Which of 10 crystals of two elements has a maximum zone-centre phonon frequency without LO shift of 246.06 cm⁻¹, within 20.00 cm⁻¹? We calculate the maximum zone-centre phonon frequency without LO shift for one candidate at a time. Each run uses PBEsol in VASP 6.6.1. The table below lists the mean nearest-neighbour distance of each candidate from earlier calculations.

| candidate | mean nearest-neighbour distance (Å) |
|---|---|
| Li3As (P6/mmm) | 2.516 |
| Na3As (P6_3/mmc) | 2.935 |
| AuHg3 (Cu3Au type) | 3.079 |
| ThC (rock salt) | 2.650 |
| ThSn3 (Cu3Au type) | 3.317 |
| SrMg2 (P6_3/mmc) | 3.321 |
| RbO2 (I4/mmm) | 1.805 |
| TiPt (Pmma) | 2.723 |
| SiGe (P6_3/mmc) | 2.368 |
| GdIn (CsCl type) | 3.243 |

Among crystals of two elements, a larger mean nearest-neighbour distance mostly goes with a lower maximum zone-centre phonon frequency without LO shift. This is known from earlier results. It guides the choice of candidates. First comes ThSn3. The calculated maximum zone-centre phonon frequency without LO shift is 140.74 cm⁻¹. Too low. We move to a smaller mean nearest-neighbour distance and choose GdIn (3.243 Å). The result is 114.70 cm⁻¹. Against the rule of thumb, GdIn moved the result away from the target. So the mean nearest-neighbour distance does not explain everything. The search continues. We are below the target. Next is Na3As, with a smaller mean nearest-neighbour distance of 2.935 Å. Its result is 214.29 cm⁻¹. A linear estimate from the last two results points to a mean nearest-neighbour distance near 2.837 Å. The closest remaining candidate is TiPt (2.723 Å). The result is 257.94 cm⁻¹. This crystal meets the tolerance. The search ends after four runs.